**Tuning the band gap of WMoTe2S2 (single layer) by biaxial strain in its plane**

The target is a band gap of 1.677 eV for WMoTe2S2 (single layer), with a tolerance of 0.030 eV. The biaxial strain in its plane is varied between runs, each calculated with HSE06@PBE in GPAW 26.7.0. All calculations use structures relaxed beforehand with r2SCAN. At settings other than 0, +1.2, +2.4 and +4.8 %, no runs could be done.

The search begins at +1.2 %, where the result is 1.530 eV. The value lies below the target. To establish the direction of change, a further run is made at 0 %, which yields 1.672 eV. This result is close enough to the target of 1.677 eV, so the search stops here, after two runs in total.